## Dependence of the band gap of LiNbO3 (R-3c) on the pressure

This section determines the pressure that brings the band gap of LiNbO3 (R-3c) to 2.62 eV, to within 0.01 eV, using PBEsol as implemented in Quantum ESPRESSO. Calculations are available only at the settings 0, 3, 6 and 9 GPa.

Starting at 0 GPa, the calculation produces 2.55 eV. The result of the first run, made at an end of the range, is too low. Only settings on one side are left, and 3 GPa comes next, giving 2.61 eV. This is close enough to the target of 2.62 eV, and the search stops.